For Ti4VCN4 (Immm), we search for the biaxial strain in the (001) plane that gives a volume per atom of 9.16 Å³ within 0.01 Å³. The runs use PET-OMAD-S in UPET 0.3.1. Calculations are available only at -1.5, -1, -0.5 and 0 %.

A first run at 0 % yields 9.22 Å³. The value so far is too high. Since stretching a crystal usually gives it more volume, the next run uses -0.5 %. It gives 9.16 Å³. The target is reached within the tolerance. In total, two runs were made.